Searching crystals of four elements for a given effective electron mass

Which of 8 crystals of four elements has an effective electron mass of 0.04 mₑ? A deviation of up to 0.01 mₑ is accepted. The effective electron mass is computed with HLE17 in VASP 6.6.1, for one crystal after another. The structures used here come from a prior relaxation with HSE06.

The table below gives the known minimum direct gap of each candidate. The values are taken from earlier calculations.

| candidate | structure | minimum direct gap (eV) |
|---|---|---|
| AlGaAu2Se4 | I-4 | 0.53 |
| Al2Au2SeS3 | C2 | 2.26 |
| AlCdSbSe | R3m | 1.17 |
| GaCdSbSe | R3m | 0.43 |
| AlGaCu2Se4 | I-4 | 1.34 |
| SrAgBiSe3 | P2_1/m | 1.38 |
| Al2Cu2SeS3 | C2 | 2.57 |
| Mg2ZnCdTe4 | Cm | 2.12 |

Among crystals of four elements, a larger minimum direct gap mostly goes with a larger effective electron mass. The search uses this to choose the next candidate.

Candidate one is AlGaCu2Se4. It yields 0.17 mₑ.

The value is too high. GaCdSbSe is calculated next, because its minimum direct gap of 0.43 eV is smaller. The result is 0.04 mₑ.

This crystal is the one that was looked for. The search ends here.